The question is at which strain along [1-100] under uniaxial stress the volume per atom of S (P3_221) reaches 23.54 Å³, within 0.03 Å³. I answer it with PBE+D3(BJ) calculations in Quantum ESPRESSO 7.5. I can run the calculations at -3, -1.5, 0, +1.5 and +3 % and at no other settings.

I start at 0 % and get 23.41 Å³.

At this point the result is too low, and stretching a crystal usually gives it more volume. That points to +1.5 %, and the run there gives 23.56 Å³.

This meets the target 23.54 Å³ within the tolerance, so no further runs are needed.